Which of 16 crystals that contain selenium has a density of 5.27 g/cm³, within 0.20 g/cm³? We answer this by calculating the density with PBE in VASP, one candidate after the other.

For every candidate, the mean atomic mass is known beforehand and given below.

| candidate | structure | mean atomic mass (u) |
|---|---|---|
| HoSe | rock salt | 122 |
| CdSnSe2 | R-3m | 97 |
| Mg5TeSe2S2 | I-4m2 | 47 |
| Ta3NbSe10 | P4mm | 102 |
| Cd2SeS | P6_3mc | 84 |
| YHSe | P-6m2 | 56 |
| SnPb6Te6Se | R3m | 158 |
| CdSeO4 | Cmcm | 43 |
| CsTeSeO6 | Imma | 48 |
| Ba2Hf2Te3Se3 | P-6m2 | 125 |
| ZnPb3Te3Se | R3m | 144 |
| MgZn2CdSe2S2 | Cmm2 | 61 |
| Cd4Hg4TeSe4S3 | Imm2 | 112 |
| SnPbTeSe | Cm | 133 |
| Au4SeS | Amm2 | 150 |
| NaCuH2Se2 | Pccm | 41 |

Earlier results for crystals that contain selenium show that those with a higher mean atomic mass mostly have a higher density. This guides which candidate to try next.

1. The search begins with YHSe, whose density is 5.60 g/cm³.
2. Too high, so we choose a lower mean atomic mass. The next candidate is CsTeSeO6 (48 u), which gives 5.38 g/cm³.

Its result is within the tolerance, so the search stops here with this crystal as the answer.